## Finding the biaxial strain in the (0001) plane that gives NaAgBrCl (R3m) a target volume per atom

Which biaxial strain in the (0001) plane brings the volume per atom of NaAgBrCl (R3m) to 24.19 Å³, give or take 0.03 Å³? The answer comes from PBE+D3 calculations in SIESTA 5.4.2. Results are available for 0, +1, +2 and +3 %, and nowhere in between.

The search opens with a run at 0 %, which gives 23.78 Å³.

The value so far is too low. Since stretching a crystal usually gives it more volume, the next run uses +2 %, which gives 24.12 Å³.

Still short of the target, though in the right direction. Going on to +3 % gives 24.28 Å³.

The search ends without a match. Results for the neighbouring settings +2 % and +3 % enclose the target of 24.19 Å³, yet both fall outside the tolerance. Of the two, +2 % comes closest, at 24.12 Å³. Linear interpolation places the target at about +2.4 %.